Tuning the band gap of MgO (rock salt) through the thickness of a film with (001) faces

The aim of this part of the work was to locate the thickness of a film with (001) faces for which the band gap of MgO (rock salt) equals 4.213 eV within a tolerance of 0.009 eV. The calculations were carried out with rSCAN in VASP. Structural relaxation had been carried out separately with r2SCAN before the properties were computed. Since runs are possible only at 6.3, 8.4, 10.5 and 12.6 Å, the answer is restricted to these values.

The search started from 10.5 Å, which gives a value of 4.268 eV. This value is too high, and since a single run does not show in which direction to proceed, a second calculation was performed at 12.6 Å, giving 4.292 eV. The previous step took the value further from the target, and the next calculation was therefore made at 6.3 Å, on the other side. It yields 4.119 eV. As the target is bracketed by 6.3 Å and 10.5 Å, we next calculated at 8.4 Å, which lies between them, and found 4.218 eV. The result is thus within the tolerance, and the search concluded after four runs in total.